## Finding the pressure that gives FeCoSi4 (R-3m) the wanted mean nearest-neighbour distance

Which pressure gives FeCoSi4 (R-3m) a mean nearest-neighbour distance of 2.289 Å, within 0.003 Å? Calculations with PBEsol in VASP settle this. Only 0, 5, 10 and 15 GPa are available as settings for the runs.

Starting at 0 GPa, we obtain 2.306 Å. With the value too high, we turn to 10 GPa, because pressure usually brings the atoms closer together. This run gives 2.270 Å. The linear estimate from the last two runs points to about 4.7 GPa, so we run the nearest setting, 5 GPa, and get 2.288 Å. This meets the target of 2.289 Å within the tolerance, which ends the search after three runs.